Using PBEsol in VASP 6.6.1, we calculate the density of 10 crystals with the spinel structure one after the other until one of them comes within 0.090 g/cm³ of 6.320 g/cm³. We start from the known mean atomic mass of each candidate, listed here.

| candidate | mean atomic mass (u) |
|---|---|
| Ga2CoO4 | 37 |
| In2CuO4 | 51 |
| CoNi2S4 | 44 |
| K2MoO4 | 34 |
| Cr2CdTe4 | 104 |
| Fe2GeC4 | 33 |
| AlFe2O4 | 29 |
| ZnCr2O4 | 33 |
| ZnCr2S4 | 43 |
| ZnCr2Se4 | 69 |

In crystals with the spinel structure, as earlier results show, the density is mostly higher when the mean atomic mass is higher. This served as our guide in the search.

We start with AlFe2O4, which gives 4.778 g/cm³. Since the value is too low, the next choice is ZnCr2Se4, with a higher mean atomic mass of 69 u. Its result is 5.700 g/cm³. A straight-line estimate through the latest two results gives a mean atomic mass of about 96 u. Of the candidates not yet calculated, Cr2CdTe4 lies nearest, at 104 u, and yields 6.368 g/cm³. That matches the target of 6.320 g/cm³, and the search stops after three runs.